Screening crystals of three elements for a target effective hole mass

Which of 13 crystals of three elements has an effective hole mass of 2.0 mₑ, to within 0.1 mₑ? To answer this, candidates are calculated one after another with PBE, using SIESTA 5.4.2. All calculations start from structures that had previously been relaxed with r2SCAN. Earlier calculations provide the band gap for every candidate, as set out in the following table.

| candidate | structure | band gap (eV) |
|---|---|---|
| Ga2HgSe4 | I-4 | 1.179 |
| ScNbO4 | Cmmm | 2.056 |
| Si9Ge2Sn | Cm | 0.346 |
| LuNbO4 | Cmmm | 2.183 |
| In2HgSe4 | I-4 | 0.807 |
| ScTaO4 | I4_1/a | 3.766 |
| HfSn5N8 | I-4 | 0.408 |
| TaNbSe5 | Pmm2 | 0.572 |
| SrMoS4 | I4_1/a | 0.780 |
| Y2CdSe4 | spinel | 0.631 |
| Ag3BiS3 | R3c | 0.861 |
| ScInO3 | R-3c | 2.054 |
| SrMoSe4 | I4_1/a | 0.370 |

For crystals of three elements, a larger band gap has mostly been accompanied by a larger effective hole mass in earlier results. This relation is used to direct the search.

The search started from Ag3BiS3, for which the calculated effective hole mass is 0.5 mₑ. The result lies below the target. Accordingly, LuNbO4 was selected, whose band gap of 2.183 eV is larger. Its calculation yielded 3.1 mₑ. The last result is too high, so a crystal with a smaller band gap was taken next: Ga2HgSe4, with a band gap of 1.179 eV. It gave 0.3 mₑ. A straight line through the last two results places the target at a band gap of about 1.789 eV. Of the remaining candidates, ScInO3 comes nearest, at 2.054 eV, and it gave 0.8 mₑ. Because the result is too low, a candidate with a larger band gap followed, namely ScNbO4 with 2.056 eV. The calculated value is 2.0 mₑ. As this agrees with the target of 2.0 mₑ, the crystal in question is the one sought, found after five runs.